Which of 12 crystals of space group I4/mcm has a density of 5.8 g/cm³, within 0.5 g/cm³? To find out, I calculated the density for one candidate at a time. I used r2SCAN+SOC in the unnamed code. For all candidates, the mean atomic mass is already available. The following table lists it.

| candidate | mean atomic mass (u) |
|---|---|
| Zr2Ni | 80.4 |
| Mg2Pt | 81.2 |
| Pd3Ge | 98.0 |
| Pt3Ge | 164.5 |
| CuSn2 | 100.3 |
| Ti2Ni | 51.5 |
| Al5Pd | 40.2 |
| Hf2Ni | 138.6 |
| Ir3Ge | 162.3 |
| ZnPbTe2 | 131.9 |
| BaZrO3 | 55.3 |
| RuGe2 | 82.1 |

We use a trend to guide the search. For crystals of space group I4/mcm, earlier results link a higher mean atomic mass to a higher density in most cases.

For the first run, I chose Pt3Ge. Its calculated density is 17.9 g/cm³.

Since the value is too high, the search moves to a lower mean atomic mass. The next candidate is Ti2Ni, with 51.5 u. It gives 5.8 g/cm³.

The result lies within the tolerance. This crystal is the answer, found after two runs.